We ask which of 12 point defects in crystals that contain indium has a maximum gap near the Fermi level of 1.2 eV, within 0.1 eV. The maximum gap near the Fermi level is calculated with r2SCAN in the unnamed code, one candidate at a time.

For each candidate, the table below lists the distance to the site's neighbours obtained in earlier calculations.

| candidate | crystal structure | defect | mean distance to neighbours (Å) |
|---|---|---|---|
| Al2InN3 | Cm | O-doped, cell of 36 atoms | 2.0114 |
| YScIn2N4 | R-3m | Ga-doped, cell of 32 atoms | 2.2446 |
| AlGaInP3 | P3m1 | Zn-doped, cell of 24 atoms | 2.3829 |
| InAs | zinc blende | Se-doped, cell of 32 atoms | 2.6928 |
| Sc4In3N7 | C2/m | 8.33% Pb | 2.4095 |
| In2O3 | Ia-3 | Sn-doped, cell of 40 atoms | 2.0970 |
| InGeTe3 | – | 16.7% P, sheet | 2.2792 |
| InP | zinc blende | Sr-doped, cell of 32 atoms | 2.8731 |
| In7As4P3 | R3 | Te-doped, cell of 28 atoms | 2.8946 |
| Ga3InN4 | P6_3mc | Zn-doped, cell of 32 atoms | 2.0158 |
| In4CuAg3Te8 | P-4 | Zr-doped, cell of 32 atoms | 2.8115 |
| Ga7InAs8 | Cm | Se-doped, cell of 32 atoms | 2.5995 |

Earlier results give a useful pointer here: among point defects in crystals that contain indium, those with a larger distance to the site's neighbours tend, in most cases, to have a smaller maximum gap near the Fermi level.

The search starts with Sr-doped InP, whose maximum gap near the Fermi level is found to be 1.0 eV. That falls short of the target, which points to a smaller distance to the site's neighbours. The next candidate is Se-doped InAs (2.6928 Å), and it yields 0.6 eV. Contrary to the expected tendency, Se-doped InAs lies further from the target. The distance to the site's neighbours alone does not decide the outcome, and we continue. As the value is too low, the next candidate should have a smaller distance to the site's neighbours. For InGeTe3 with 16.7% P, with 2.2792 Å, the calculation gives 1.2 eV. That crystal meets the target within the tolerance, so the search concludes here, having taken three runs.